You vary the strain along [0001] under uniaxial stress for GaAlN2 (P3m1) until its uniaxial stress comes to 2.66 GPa within 0.50 GPa. The calculations run in UPET with PET-OMat-S. For this task, you pick your runs from -1.5, -0.75, +0.75 and +1.5 % and from nothing else.

A first calculation at -1.5 % gives -5.08 GPa. The current value is too low. From physics we know that more stretching needs more tensile stress, so -0.75 % is the sensible next choice. It yields -2.61 GPa. A straight line through the last two runs reaches the target at about +0.85 %. The nearest available setting is +0.75 %, which gives 2.48 GPa. This lies within the tolerance, so the search stops.